The task is to find, among 13 crystals of three elements, one whose mean nearest-neighbour distance equals 2.45 Å within 0.04 Å. Each candidate is calculated in turn with GPAW at the PBEsol level. Each candidate is listed with its mean atomic mass, which is known beforehand.

```
candidate,structure,mean atomic mass (u)
Ag6ICl5,Cmmm,79
VGaC2,R3m,36
VCr5C4,P-3m1,36
Zr3MoN4,P-6m2,53
NiPdSi,half-Heusler,64
TaSiC2,P-4m2,58
GaInS2,Pmn2_1,62
CuSbSe2,R-3m,86
BSbN2,R3m,40
CsFeSb,P4/nmm,104
Al5GaAs6,P31m,55
ZnCd2Ge,F-43m,91
BeGaCo2,Heusler,49
```

The choice is guided by earlier results for crystals of three elements, in which the mean nearest-neighbour distance is mostly larger where the mean atomic mass is higher.

1. The search is begun with CsFeSb, for which 2.92 Å is obtained.
2. The value exceeds the target. Next, Ag6ICl5 is chosen for its lower mean atomic mass (79 u), and 2.68 Å is obtained.
3. A straight line through the last two results puts the target at a mean atomic mass of about 55 u. Of the candidates left, Al5GaAs6 comes nearest, at 55 u. It gives 2.46 Å.

This is the crystal that was sought, and the search ends after three runs.